Let me now determine at which biaxial strain in the (100) plane the density of NaCdSb (Pnma) equals 5.153 g/cm³ to within 0.008 g/cm³. I calculate it with SevenNet-0, running SevenNet 0.13.0. Keep in mind that the only settings I am able to compute are -2.4, -1.2, 0, +1.2 and +2.4 %.

The first run, at -1.2 %, gives 5.115 g/cm³. The value so far is too low. Since stretching a crystal usually lowers its density, I move to -2.4 %, which gives 5.156 g/cm³. With 5.156 g/cm³ at -2.4 %, I have reached 5.153 g/cm³ within the tolerance, after two runs in total. An interpolation between the runs puts the exact value of 5.153 g/cm³ at about -2.31 %.